Question: at which strain along [0001] under uniaxial stress does the transverse strain of Ti4AlCoN2 (P-6m2) come to -0.682 %, within 0.070 %? I answer it with WC calculations in SIESTA. Runs are possible at -3, -1.5, +1.5 and +3 % only.

The first run, at +1.5 %, gives -0.354 %. Current result: too high. Because a crystal that is stretched in one direction usually shrinks across it, the next setting is +3 %. It gives -0.667 %. That meets the target of -0.682 %, and I end the search.